The task is to identify which of 9 crystals of space group Cc has an effective electron mass of 0.13 mₑ within 0.02 mₑ. Candidates are calculated one after another with r2SCAN, using VASP.

The following table lists the band gap of the candidates as determined in earlier calculations.

```
candidate  band gap (eV)
Sb2TeSeS             1.2
Si5GeP8              0.8
AlGaS3               2.8
SiO2                 6.3
Cu2SiSe3             0.7
HfGeN2O              3.9
YZnSiN3              2.6
AlGa2As3             1.4
ZrSiN2O              3.8
```

Among crystals of space group Cc, earlier results indicate that the effective electron mass is mostly larger where the band gap is larger. This trend was used in selecting candidates.

Starting with Si5GeP8, a value of 0.44 mₑ is obtained.

Since the value is too high, the search moves to a smaller band gap. For Cu2SiSe3, with 0.7 eV, 0.12 mₑ is obtained.

This is within the tolerance of the target, 0.13 mₑ, and this crystal is therefore identified as the one sought. The search ended after two runs.